## A search among crystals of space group P4/mbm for a given maximum zone-centre phonon frequency without LO shift

Among 8 crystals of space group P4/mbm, a crystal is sought whose maximum zone-centre phonon frequency without LO shift lies within 20.0 cm⁻¹ of 653.1 cm⁻¹. The maximum zone-centre phonon frequency without LO shift is obtained candidate by candidate from PBE calculations in the unnamed code. For each candidate, the volume per atom has been determined in earlier calculations. These values are as follows.

```
candidate  volume per atom (Å³)
Ca3Ag2                   29.247
Ca3Hg2                   30.883
Ti2CrB2                  10.705
Ca3Mg2                   34.831
Ca3In2                   32.067
Rb2BrF                   32.354
Zr2CrB2                  13.137
ScAlO3                    9.629
```

The choice among the candidates draws on earlier results for crystals of space group P4/mbm, in which those with a larger volume per atom mostly have a lower maximum zone-centre phonon frequency without LO shift.

1. The search started from Ti2CrB2, for which the calculated maximum zone-centre phonon frequency without LO shift is 717.0 cm⁻¹.
2. The result lies above the target. Accordingly, Ca3Ag2 was selected, whose volume per atom of 29.247 Å³ is larger. Its calculation yielded 179.4 cm⁻¹.
3. Joining the last two results by a straight line gives a volume per atom of about 12.909 Å³ for the target. Among those left, Zr2CrB2 (13.137 Å³) is nearest, and its result was 660.4 cm⁻¹.

This crystal meets the requirement, and the search is accordingly closed.